### Screening crystals of space group Cm for a target band gap

The aim is to find, among 10 crystals of space group Cm, one with a band gap of 1.40 eV, to within 0.20 eV. The band gap is calculated with PBE0 in VASP, one candidate at a time. All structures were relaxed with PBEsol before these calculations. The table gives the known mean atomic mass for every candidate.

```json
[
  {"candidate": "Al3AsP2", "mean atomic mass (u)": 36.30},
  {"candidate": "ScAlInN3", "mean atomic mass (u)": 38.13},
  {"candidate": "ScAlGaN3", "mean atomic mass (u)": 30.61},
  {"candidate": "Cs4LiV2AgO8", "mean atomic mass (u)": 54.77},
  {"candidate": "TaVCdO6", "mean atomic mass (u)": 48.92},
  {"candidate": "NaLiSi4N6", "mean atomic mass (u)": 18.86},
  {"candidate": "ScAl4GaN6", "mean atomic mass (u)": 25.55},
  {"candidate": "VZn2AsO7", "mean atomic mass (u)": 33.51},
  {"candidate": "Al5GaP3N3", "mean atomic mass (u)": 28.30},
  {"candidate": "Zn3Hg3Te4Se2", "mean atomic mass (u)": 122.19}
]
```

Earlier results suggest that, within crystals of space group Cm, the band gap is mostly smaller where the mean atomic mass is higher. This informs the next choice. Candidate one is ScAlGaN3: 4.87 eV. Above target. Next is Zn3Hg3Te4Se2, whose mean atomic mass is higher, at 122.19 u. It returns 1.41 eV. That matches the target of 1.40 eV within the tolerance, so this is the crystal looked for, found after two runs.